Biaxial strain in the (0001) plane and the minimum direct gap of SiSnC2 (P6_3mc)

Goal: find the biaxial strain in the (0001) plane at which the minimum direct gap of SiSnC2 (P6_3mc) reaches 2.300 eV, within 0.006 eV. Calculations with PBE+D3(BJ) in SIESTA 5.4.2 are used to answer this. Of all possible settings, only -2.4, -1.6, -0.8 and 0 % can be used in a run.

The search starts at 0 %, which gives 2.411 eV. With the starting run at the edge of the range and its value too high, all remaining candidates lie on one side. Result for -1.6 %: 2.346 eV. A straight line through the last two runs reaches the target near -2.73 %. The nearest available setting is -2.4 %, which gives 2.299 eV. That meets the target: -2.4 % gives 2.299 eV, after three runs in total.